Here the search is over 15 crystals that contain lanthanum for a formation energy of -3.16 eV/atom, allowing 0.10 eV/atom. The calculations are done one at a time with PBE in VASP.

Here is the mean atomic mass of every candidate, which is already available.

| candidate | structure | mean atomic mass (u) |
|---|---|---|
| La2HfCo16 | R3m | 73.64 |
| La2Al3BiO9 | Cmmm | 47.45 |
| LaAlBi2O6 | R3 | 67.98 |
| LaYO3 | P2_1/m | 55.16 |
| La3Al2BiO9 | P4/mmm | 54.91 |
| LaNbO4 | P-4m2 | 49.30 |
| LaFeAsO | P4/nmm | 71.42 |
| LaLuSc2Al4O12 | C2/m | 35.19 |
| La3Co4Pt2Ge6 | P4mm | 98.56 |
| LaNiHgSi | Cmmm | 106.57 |
| LaCr9Ge4 | I4/mcm | 64.10 |
| CaLaSn | P6_3/mmc | 99.23 |
| NaSrLaTi4PbO12 | P-42m | 42.01 |
| LaFePtSi2 | I-4m2 | 89.20 |
| LaGd3S6 | P3m1 | 80.30 |

In crystals that contain lanthanum, the mean atomic mass and formation energy have tended to move together in earlier results: a higher mean atomic mass mostly means a higher formation energy. That guides the search. The first candidate, CaLaSn, gives -0.61 eV/atom. Too high, so the next choice is La3Al2BiO9, whose mean atomic mass is lower at 54.91 u. The result is -2.62 eV/atom. A linear estimate based on the last two results points to a mean atomic mass of around 43.00 u. I took NaSrLaTi4PbO12, whose mean atomic mass of 42.01 u is closest, and got -2.89 eV/atom. The value is above the target. A crystal with a lower mean atomic mass is needed, so I took LaLuSc2Al4O12 (mean atomic mass of 35.19 u), and it gives -3.21 eV/atom. With -3.21 eV/atom, LaLuSc2Al4O12 is within tolerance, and the search stops after four runs.